To find which of 14 crystals of space group Pm that contain nitrogen reaches a volume per atom of 14.7 Å³ to within 0.3 Å³, candidates were calculated in turn using PET-OMat-S as implemented in UPET 0.3.1.

Each candidate's mean atomic mass, which is known in advance, appears in the following table.

| candidate | mean atomic mass (u) |
|---|---|
| ScAl3Ga4N8 | 32.30 |
| ZrSn2N4 | 54.95 |
| ScAl2GaN4 | 28.08 |
| Ge2SiN4 | 32.77 |
| Si4GePbN8 | 36.02 |
| HfGeSn4N8 | 59.86 |
| Hf3Si3N8 | 52.27 |
| Ge3Sn3N8 | 49.01 |
| ScIn3N4 | 55.68 |
| Al4SbAs2N | 49.19 |
| AlGa2BN4 | 29.16 |
| Zr3SiGe2N8 | 39.93 |
| Al4Ga4AsN7 | 34.99 |
| ZnAl2SiN4 | 25.43 |

Earlier results for crystals of space group Pm that contain nitrogen show that those with a higher mean atomic mass mostly have a larger volume per atom, and this trend guided the choice.

For ZnAl2SiN4, the first crystal calculated, the volume per atom is 10.6 Å³. The result lies below the target, and the search moves to a higher mean atomic mass. For Zr3SiGe2N8 (39.93 u) the calculation yields 14.6 Å³. The calculation for Zr3SiGe2N8 yields 14.6 Å³, in agreement with the target of 14.7 Å³.